### Screening crystals that contain indium for a given mean nearest-neighbour distance

One candidate at a time, SevenNet-l3i5 calculations in SevenNet give the mean nearest-neighbour distance of 14 crystals that contain indium, until one reaches 2.70 Å within 0.02 Å.

Below, the mean atomic mass is listed for each candidate. These values are already known.

```
candidate,mean atomic mass (u)
InGeSbS4 (I-4m2),62.49
Al2Ga2InAs5 (Imm2),68.28
Al2Ga2InSb5 (Imm2),91.70
In2Cu2SeS3 (C2),66.49
InAgO (P4/mmm),79.56
AlIn2As3 (I-4m2),80.23
Sc4Al3GaIn2N10 (Cm),35.01
Al2Ga2InSb5 (Cm),91.70
Ga2InSbAs2 (P3m1),87.64
AlIn2BN4 (I-4),40.43
InNiCu (P3m1),79.02
In8CdPt (C222),122.60
Cr3InN4 (Pm-3m),40.85
ScGa2InS6 (P-3m1),49.16
```

For crystals that contain indium, previous calculations show a trend: the mean atomic mass and the mean nearest-neighbour distance mostly rise together. A higher mean atomic mass therefore suggests a larger mean nearest-neighbour distance.

First comes In8CdPt, whose mean nearest-neighbour distance is 2.83 Å. The result is above the target. We turn to Al2Ga2InSb5 (Cm), whose mean atomic mass is lower at 91.70 u, and obtain 2.70 Å. This result lies within the tolerance, which identifies the crystal being searched for.